**How the pressure was adjusted to set the elastic constant C33 of HfSiO4 (I4_1/amd)**

For HfSiO4 (I4_1/amd), we looked for the pressure at which the elastic constant C33 was 549.6 GPa, give or take 3.0 GPa. We ran PBEsol in Quantum ESPRESSO at one setting after another. We could only run calculations at 0, 3, 6 and 12 GPa, so we limited the search to these settings.

At 0 GPa, the first calculation gave 488.3 GPa. We had started at one end of the range, and the result there was already too low. Because no setting lay further out on that side, the search could only continue in the other direction. The next run used 3 GPa and returned 504.0 GPa. The last two runs defined a straight line, which met the target at about 11.7 GPa. We chose 12 GPa as the nearest setting, and it gave 550.2 GPa. The value lay within the tolerance, and the search was complete after three runs.